The aim here is to find the biaxial strain in the (001) plane at which ZrTiO4 (P2/c) has a mean nearest-neighbour distance of 1.9514 Å, to within 0.0030 Å. The runs were done with PET-OMat-S in UPET. Bear in mind that we can only look at -2.4, -1.2, 0, +1.2 and +2.4 %, since those are the settings for which runs can be done here.

A first calculation at 0 % yields 1.9659 Å. The value so far is too high. Since stretching a crystal usually moves its atoms apart, the next setting to try is -1.2 %, which gives 1.9500 Å. The search is finished: the result lies within the tolerance, reached in two runs.